Target: a density of states near the Fermi level of 0.448 states/eV per atom, within 0.030 states/eV per atom, among 9 crystals that contain niobium. Candidates are run one by one with revPBE in the unnamed plane-wave code. The table lists the mean nearest-neighbour distance of every candidate, taken from earlier calculations.

```
candidate  structure  mean nearest-neighbour distance (Å)
NbAl2Co        I-4m2                                2.726
Nb2CrSi6        C222                                2.529
HfNb2Si6        C222                                2.616
NbAl2Ni        I-4m2                                2.703
NbRuMo          P3m1                                2.726
NbWMo           P3m1                                2.781
NbAu7          Im-3m                                2.879
NbCrC2        P4/mmm                                2.171
Nb2VSi6         C222                                2.545
```

The choice is guided by earlier results for crystals that contain niobium: where the mean nearest-neighbour distance is larger, the density of states near the Fermi level is mostly higher as well.

1. The search starts with NbAl2Co, which gives 0.799 states/eV per atom.
2. That is too high, so a crystal with a smaller mean nearest-neighbour distance is next: Nb2VSi6, at 2.545 Å. It gives 0.451 states/eV per atom.

This is the crystal that was sought, and the search ends.